The question was what share of S replaced by Se brings the density of InS (R-3m) to 4.78 g/cm³, give or take 0.08 g/cm³. I searched for the answer with HSE06+D3 in VASP. Of all the settings, only 0, 12.5, 62.5, 87.5 and 100 % are open to me for runs.

Starting at 12.5 %, I got a value of 4.61 g/cm³. This was too low. To see which way the value moves, I ran 0 % as well and got 4.51 g/cm³. That moved away from the target. I switched to 62.5 %, on the other side, and got 5.03 g/cm³. I ended without a setting that works. 12.5 % and 62.5 % are adjacent settings whose results bracket 4.78 g/cm³, yet both miss the tolerance. 12.5 % comes closest at 4.61 g/cm³, and interpolating linearly puts the target near 33 %.